The goal is the biaxial strain in the (0001) plane at which Al2SeS (P-6m2) has a mean nearest-neighbour distance of 2.383 Å, to within 0.002 Å. Each run uses PBEsol+D3(BJ) in GPAW. Runs are possible only at 0, +1.5, +3 and +4.5 %.

A first calculation at 0 % gives 2.368 Å.

Current value: too low. Because stretching a crystal usually moves its atoms apart, we move to +3 %. Result: 2.398 Å.

A linear estimate from the last two points gives about +1.5 %. We run the closest available setting, +1.5 %, and get 2.383 Å.

This meets the target, 2.383 Å, within the tolerance. The search took three runs.